## Adjusting biaxial strain in the (0001) plane to reach a chosen effective hole mass in Sc2Al3In2N7 (R3m)

The question was at which biaxial strain in the (0001) plane the effective hole mass of Sc2Al3In2N7 (R3m) came to 0.621 mₑ, within 0.005 mₑ. This was answered by r2SCAN calculations in VASP 6.6.1. Only the settings -3, -2, -1 and 0 % were available for runs.

A first calculation at −1 % gave 0.657 mₑ. Too high. With only one point the direction was not known, so a second run followed at −3 %, giving 0.620 mₑ.

That met the target within the tolerance. The search was closed after two runs. Interpolated between runs: exactly 0.621 mₑ at about −2.95 %.